The question is at which strain along [001] under uniaxial stress the transverse strain of Nb2Mo2Te3Se5 (Pm) equals -0.23 %, to within 0.03 %. It is answered by PBE+D3(BJ) calculations carried out in VASP. Runs are available only at the following settings: -1.6, -0.8, +0.8 and +1.6 %.

Starting at +0.8 %, the result is -0.13 %. Because a crystal that is stretched in one direction usually shrinks across it, and the value obtained so far is too high, the search moves to +1.6 %. This run gives -0.28 %. The search ends without a setting that satisfies the tolerance. Adjacent settings +0.8 % and +1.6 % bracket the target of -0.23 %, but both miss it by more than the tolerance. +1.6 % comes closest, with -0.28 %. By linear interpolation, the target would be reached at about +1.33 %.